The question is at which pressure the maximum zone-centre phonon frequency without LO shift of HfS2 (CdI2 type) reaches 363.5 cm⁻¹, within 2.0 cm⁻¹. I approached it with rVV10 calculations in VASP. No settings other than 0, 2, 4 and 8 GPa can be used for the runs.

At 4 GPa, the calculation gives 345.3 cm⁻¹. Too low, but with only one run the direction is unknown. A run at 8 GPa gave 363.6 cm⁻¹. This agrees with 363.5 cm⁻¹ within the tolerance, so no further runs are needed. Exactly 363.5 cm⁻¹ would be expected at about 7.98 GPa, by interpolation between the runs.